## Selection of a crystal with a chosen formation energy from crystals that contain aluminium

Among 13 crystals that contain aluminium, one is sought whose formation energy equals -2.785 eV/atom to within 0.100 eV/atom. Candidates are calculated one by one with SevenNet-l3i5 in SevenNet 0.13.0.

The mean nearest-neighbour distance of each candidate is known from earlier calculations and is listed below.

| candidate | mean nearest-neighbour distance (Å) |
|---|---|
| Al3Ga2InAs6 (Cm) | 2.4986 |
| LuAlO3 (R3c) | 1.9487 |
| Zr2HfAlN4 (I-4m2) | 2.1561 |
| NbAlO4 (P2/c) | 1.9143 |
| ScAlCdTe4 (I-4) | 2.7143 |
| Zr4AlGeC2 (P-6m2) | 2.4771 |
| Al3BSb2As2 (Pmm2) | 2.4426 |
| TiAl4Mo (F222) | 2.6720 |
| Mg2AlGa3O8 (R-3m) | 1.9709 |
| AlNi2 (P-3m1) | 2.4227 |
| NaAlS2 (P3m1) | 2.3209 |
| AlIn3As2P2 (R3m) | 2.5575 |
| Sc2AlP3 (P-6m2) | 2.6133 |

Among crystals that contain aluminium, a larger mean nearest-neighbour distance has mostly gone with a higher formation energy in earlier results. The choice of candidates follows this. For the first candidate, Mg2AlGa3O8, the calculated formation energy is -2.336 eV/atom. This is too high, so a crystal with a smaller mean nearest-neighbour distance is next: NbAlO4, with 1.9143 Å. It gives -2.732 eV/atom. This is the crystal sought. The search ends after two runs.